Finding the right share of Co replaced by Ni for a chosen mean nearest-neighbour distance in CoSi2 (fluorite)

We want the share of Co replaced by Ni at which CoSi2 (fluorite) has a mean nearest-neighbour distance of 2.3377 Å, to within 0.0020 Å, and we find it with PBE calculations in SIESTA. Only 0, 25, 50, 75 and 100 % are available as settings for the runs.

We start at 100 % and get 2.3685 Å. The opening run sat at one end of the range of settings, and its value was too high. With only one direction left to explore, we move to 75 %, which produces 2.3386 Å. That is close enough, and the search ends.